This entry records a search for the share of Al replaced by Ga at which Al3InO6 (R3) attains a lattice parameter c of 13.90 Å to within 0.02 Å, using SevenNet-l3i5 in SevenNet. Calculations for this entry are available only at 0, 33.3, 66.7 and 100 %.

Starting at 33.3 %, the calculation gives 13.56 Å.

That falls short of the target, but one run alone does not reveal the direction to take. A second run at 100 % yields 13.89 Å. The value is close enough to the target of 13.90 Å, which ends the search after two runs.